Selecting from sheets that contain tellurium by ionisation energy

For 15 sheets that contain tellurium, the question is which one has an ionisation energy of 5.092 eV, give or take 0.040 eV. The ionisation energy of each candidate is calculated in turn with HSE06 in VASP. Before these calculations, the crystal structures had been relaxed with r2SCAN+D3(BJ). From earlier calculations, the candidates have the following values of the band gap.

```
candidate                  form  band gap (eV)
Bi2Te3                 3 layers          0.932
CrGeTe3                2 layers          0.900
Bi4Sb2Te9              2 layers          0.877
ThTe2I2                2 layers          1.848
Sb2Te3                 2 layers          0.724
Sb6Te7Se2              2 layers          0.753
MoTeSe                 3 layers          1.480
Sb2TeSe2   parallel, Se over Te          0.899
InTe               single layer          2.225
MnBi2Te4               2 layers          1.225
BiSbTe2Se              2 layers          0.826
WMoTeSe3               2 layers          1.443
ThTe3              single layer          1.475
Bi2Te2S            single layer          1.457
CrSiTe3                2 layers          0.925
```

Among sheets that contain tellurium, a larger band gap has mostly gone with a higher ionisation energy in earlier results, and the search uses this as a guide. First in line is Sb2TeSe2, with an ionisation energy of 5.536 eV. Since the value is above the target, a candidate with a smaller band gap is chosen: Sb2Te3, at 0.724 eV. Its result is 5.001 eV. A straight line through the last two results puts the target at a band gap of about 0.754 eV. Of the remaining candidates, Sb6Te7Se2 comes nearest (0.753 eV), and it gives 5.101 eV. That makes it the crystal sought, and the search stops after three runs.